## Crystals that contain silicon: screening by refractive index

Goal: find, among 10 crystals that contain silicon, a crystal whose refractive index is 1.4 within 0.1. Calculations use PBEsol in VASP, one candidate at a time.

Earlier calculations already give the band gap of every candidate, listed below.

```json
[
  {"candidate": "SiO2 (Pna2_1)", "band gap (eV)": 5.7},
  {"candidate": "MgSiP2 (Pna2_1)", "band gap (eV)": 1.7},
  {"candidate": "CaCu2SiSeS3 (Cm)", "band gap (eV)": 1.4},
  {"candidate": "ZnSiO3 (Amm2)", "band gap (eV)": 2.8},
  {"candidate": "HfSi2SnO8 (Cmmm)", "band gap (eV)": 2.8},
  {"candidate": "Ba2TiSiO6 (Fm-3m)", "band gap (eV)": 2.3},
  {"candidate": "Zr3Si3N8 (P-6)", "band gap (eV)": 2.0},
  {"candidate": "Si2GeSnO8 (Cmmm)", "band gap (eV)": 2.5},
  {"candidate": "SrSiO3 (cubic perovskite)", "band gap (eV)": 2.9},
  {"candidate": "Ti2SiGeO8 (I-4m2)", "band gap (eV)": 2.8}
]
```

Earlier results for crystals that contain silicon show that those with a larger band gap mostly have a lower refractive index. This guides the choice among the candidates. A first calculation on Si2GeSnO8 returns 2.0. Too high. Next is ZnSiO3, which has a larger band gap (2.8 eV), giving 1.7. The linear estimate from the last two results is a band gap of about 3.1 eV. Of the crystals left, SrSiO3, at 2.9 eV, is nearest, and it gives 2.0. Against expectation, SrSiO3 lands further from the target. Clearly band gap is not the only factor, and the search continues. With the value too high, SiO2 comes next for its larger band gap of 5.7 eV, and it gives 1.5. Close enough to 1.4. This crystal is the one, found after four runs.